Calculations with PBEsol in VASP are used to find the strain along [001] under uniaxial stress at which the transverse strain of HfZnCu2Se4 (I-4) comes to -0.838 %, within 0.090 %. The choice is limited to -2, -1, +1 and +2 %, since these are the only settings at which runs can be made.

Starting at -2 %, the calculation gives 0.857 %.
It is known that a crystal that is stretched in one direction usually shrinks across it. As the value obtained so far is too high, the search moves to +1 %, and the result there is -0.432 %.
A linear estimate from the last two results places the target near +1.9 %, so the next run is at +2 %, the closest setting. It gives -0.857 %.
With -0.857 % at +2 %, the target is reached. In total, three runs were made.